### Using the share of Ge replaced by Pb to reach a given mean nearest-neighbour distance for GeSe (single layer)

The task is to find the share of Ge replaced by Pb at which GeSe (single layer) has a mean nearest-neighbour distance of 2.62 Å, within 0.02 Å. The calculations are carried out with PET-OMAD-S in UPET 0.3.1. The runs are restricted to 0, 25, 62.5, 75 and 100 %, and no other settings can be used.

At 0 %, the first calculation gives 2.51 Å. At the extreme setting the value is too low. With no setting further out to try, the search has to continue on the opposite side, and 62.5 % is the next candidate. Its result is 2.66 Å. With the target bracketed by the runs at 0 % and 62.5 %, the next choice is 25 %. This gives 2.56 Å. Neither 25 % nor 62.5 % gives a result within the tolerance, even though the target of 2.62 Å lies between them and they are adjacent settings. The closest result is that of 62.5 %, namely 2.66 Å, and a linear estimate places the target at about 48 %.

Below is a summary of all the runs, kept in the order in which they were made.

| share replaced (%) | mean nearest-neighbour distance (Å) |
|---|---|
| 0 | 2.51 |
| 62.5 | 2.66 |
| 25 | 2.56 |